**Locating a wanted band gap among crystals that contain barium**

The task is to find, among 11 crystals that contain barium, the one with a band gap of 0.942 eV within 0.200 eV. Calculations with WC in SIESTA treat the candidates one by one. The geometries rest on a prior relaxation with r2SCAN, a different method from the one used for the values.

Each candidate comes with a known mean atomic mass, given below.

| candidate | mean atomic mass (u) |
|---|---|
| Ba3Si6N2O12 (P-3) | 35 |
| Ba2ScTaO6 (P4/mmm) | 60 |
| BaTi2PbO6 (P4/mmm) | 54 |
| Ba2NbRuO6 (P4/mmm) | 56 |
| BaCaZrHfO6 (F-43m) | 54 |
| BaCaPd4As4 (I4/mmm) | 90 |
| BaSrZr2O6 (P4/mmm) | 50 |
| BaZrO3 (I4/mcm) | 55 |
| BaGeH2O4 (I-42d) | 34 |
| Ba3Ti2TaO9 (P4/mmm) | 56 |
| Ba3NbSn2O9 (P-3m1) | 59 |

The search relies on a trend from earlier results for crystals that contain barium: where the mean atomic mass is higher, the band gap is mostly smaller.

The first result, for BaZrO3, is 3.048 eV.

Too high. A candidate with a higher mean atomic mass follows, namely Ba2ScTaO6 at 60 u, and yields 0.995 eV.

This crystal is the one the search looks for, so the search stops here.